In this section, the strain along [010] under uniaxial stress was sought at which the density of MgZnSiO4 (Imma) reached 4.467 g/cm³ to within 0.004 g/cm³. The runs were made with PBEsol in VASP. Only the settings -2.4, -1.2, 0, +1.2 and +2.4 % were open to calculation.

At 0 %, the first calculation yielded 4.510 g/cm³. The value obtained so far was too high. Since stretching a crystal usually lowers its density, the next run used +2.4 %, which gave 4.465 g/cm³. The result was therefore close enough to the target of 4.467 g/cm³, and no further runs were made. Interpolating between the runs, exactly 4.467 g/cm³ would have been reached at about +2.29 %.